Using PBE in GPAW 26.7.0, I went through 14 crystals that contain copper one at a time to find one with a density of 8.9 g/cm³, allowing 0.3 g/cm³. The mean atomic mass of each candidate was already known and is listed below.

```
candidate            mean atomic mass (u)
CuBiTe2 (R3m)                       131.9
LiCuHgI4 (P222)                     111.2
NbCu3S4 (P-43m)                      51.5
CuAg2Sn (Heusler)                    99.5
CuInS2 (P6_3/mmc)                    60.6
BeCuAs (P6_3/mmc)                    49.2
KCu7O4 (C2/m)                        45.7
Al3CuPt (P-3m1)                      67.9
TiCoCuPt (P4mm)                      91.4
CuAgPtIr (P3m1)                     139.7
Hf2Cu (cubic Laves)                 140.2
GaCuSeS (Cc)                         61.1
GaCu2Ag (F-43m)                      76.2
ScAl6Cu6 (Immm)                      45.2
```

In earlier results for crystals that contain copper, the density was mostly higher when the mean atomic mass was higher, which I used to pick the next candidate.

The first candidate was NbCu3S4, and its density came out as 4.0 g/cm³.

Since the value was too low, I went for CuAg2Sn, with a higher mean atomic mass of 99.5 u. It came out at 9.1 g/cm³.

Since that was close enough to 8.9 g/cm³, this crystal was the one sought.